Adjusting the density of Sc2AlN3 (I4/mmm) by varying the biaxial strain in the (110) plane

We wish to determine the biaxial strain in the (110) plane that brings the density of Sc2AlN3 (I4/mmm) to 4.159 g/cm³, to within 0.010 g/cm³. The calculations are made in UPET with PET-OMat-S+D3(BJ). Only the settings -2.4, -1.2, 0, +1.2 and +2.4 % are available for the calculations.

A first calculation is made at 0 %. The result is 4.233 g/cm³. Our result is too high, and we use what is known to decide the next step. As stretching a crystal usually lowers its density, the appropriate setting is +2.4 %. With it we obtain 4.086 g/cm³. The last two runs define a straight line, which crosses the target at approximately +1.2 %. At the nearest available setting, +1.2 %, we obtain 4.159 g/cm³. This is within the tolerance of the target, so the search ends here after three runs.